Determination of the pressure at which BN (zinc blende) attains a specified lattice parameter a

The pressure at which the lattice parameter a of BN (zinc blende) reaches 3.5912 Å, within 0.0010 Å, is sought. It is determined by calculations with PET-OMAD-S in UPET. Calculations are available only at the settings 0, 2, 4, 6 and 8 GPa.

The search is begun at 6 GPa, where 3.5854 Å is found.

The current value being too low, the next setting is taken on the side indicated by the fact that pressure usually shortens the lattice parameters. At 4 GPa, 3.5917 Å is found. With this result inside the tolerance, the search is complete after two runs.